Among 10 crystals with the zinc-blende structure, we look for a crystal whose band gap equals 3.918 eV within 0.100 eV. Each candidate is calculated in turn with PBEsol in GPAW 26.7.0. The calculations start from structures relaxed with r2SCAN.

For every candidate, the mean atomic mass is already known and appears in the following table.

```
candidate  mean atomic mass (u)
CdSe                         96
BeTe                         68
SiGe                         50
ZnSe                         72
InSb                        118
PtSi                        112
GaBi                        139
BeS                          21
CdS                          72
GeSn                         96
```

We rely on earlier results for crystals with the zinc-blende structure, in which a higher mean atomic mass mostly accompanies a smaller band gap, to select among the candidates.

A first calculation for CdSe gives 0.453 eV. Being below the target, this points to a crystal with a lower mean atomic mass, and BeS, at 21 u, yields 3.884 eV. The result identifies this crystal as the one sought.